Among 9 crystals that contain gallium, the one with an effective electron mass of 0.19 mₑ, within 0.01 mₑ, was sought by calculating one candidate after another with PW91 in FLEUR. The geometries were taken from an earlier relaxation with PBEsol.

Previous calculations supply the band gap for all candidates, listed in the table that follows.

<table>
<tr><th>candidate</th><th>structure</th><th>band gap (eV)</th></tr>
<tr><td>GaInN2</td><td>P3m1</td><td>0.4</td></tr>
<tr><td>GaAs</td><td>zinc blende</td><td>0.4</td></tr>
<tr><td>AlGa2Sb3</td><td>I-4m2</td><td>0.3</td></tr>
<tr><td>GaInAg2O4</td><td>P2/m</td><td>0.4</td></tr>
<tr><td>Sr2GaSbO6</td><td>Fm-3m</td><td>1.1</td></tr>
<tr><td>LuScGa2O6</td><td>P-3m1</td><td>2.7</td></tr>
<tr><td>YGaN2</td><td>R-3m</td><td>1.6</td></tr>
<tr><td>ScGa2InO6</td><td>R3</td><td>2.9</td></tr>
<tr><td>GaP</td><td>wurtzite</td><td>1.4</td></tr>
</table>

Among crystals that contain gallium, a larger band gap has mostly gone along with a larger effective electron mass in earlier results, which served as a guide in this search.

The search begins with GaAs, which gives an effective electron mass of 0.03 mₑ. Since the result lies below the target, the next candidate has a larger band gap. It is YGaN2, at 1.6 eV, and it gives 0.42 mₑ. A linear estimate from the two latest results places the target near a band gap of 0.9 eV, so Sr2GaSbO6, whose band gap of 1.1 eV is the closest among those remaining, is next. It gives 0.20 mₑ. The value is close enough to 0.19 mₑ to identify this crystal as the one sought, after three runs.